For TaNbCN (P3m1), the aim is to find the pressure at which the lattice parameter c comes to 5.538 Å within 0.002 Å. Calculations with PET-MAD-S 1.6, carried out in UPET 0.3.1, settle the matter. The calculations, however, can be carried out only at the settings 0, 2.5, 5 and 7.5 GPa, and the answer must therefore be sought among these values.

The search opens with a run at 5 GPa, which gives 5.509 Å. It is known that pressure usually shortens the lattice parameters. With the current value too low, this fixes the side on which the search must continue, and the run with 0 GPa returned 5.538 Å. This meets the target 5.538 Å within the tolerance, which concludes the search after two runs.